## Elastic constant C11 among crystals that contain silicon

The target is an elastic constant C11 of 358.5 GPa, within 9.0 GPa. The candidates are 10 crystals that contain silicon. They are calculated one after the other with LDA in the unnamed code.

We start from earlier calculations of the mean nearest-neighbour distance. The table gives it for every candidate.

```
candidate             mean nearest-neighbour distance (Å)
CaSiF6 (Fm-3m)                                     1.7453
Si4Ge3C (P-43m)                                    2.1270
TiCoNiSi6 (I4mm)                                   2.3180
YNbSiGeS8 (I-4m2)                                  2.2393
Zn2Si (antifluorite)                               2.4893
Si7Ge8Sn (F-43m)                                   2.3926
Si3SnC4 (P-43m)                                    1.9252
Si2Sn3C (I-4m2)                                    2.4066
YNbSiGeO8 (I-4m2)                                  1.7525
Si11Sn (R3)                                        2.3508
```

Among crystals that contain silicon, those with a larger mean nearest-neighbour distance mostly have a lower elastic constant C11. We use this trend to choose the next candidate. First comes Zn2Si. The calculated elastic constant C11 is 111.9 GPa. Too low. Next comes YNbSiGeO8, whose mean nearest-neighbour distance is smaller at 1.7525 Å. Its result is 397.5 GPa. A straight line through the two latest results hits the target at a mean nearest-neighbour distance of roughly 1.8531 Å. The best match left is Si3SnC4 with 1.9252 Å. Its value is 345.5 GPa. The search ends without a match. The results so far and the search rule place the wanted mean nearest-neighbour distance between 1.7525 Å and 1.9252 Å. None of the untried candidates falls in that range. The closest result was 345.5 GPa, for Si3SnC4.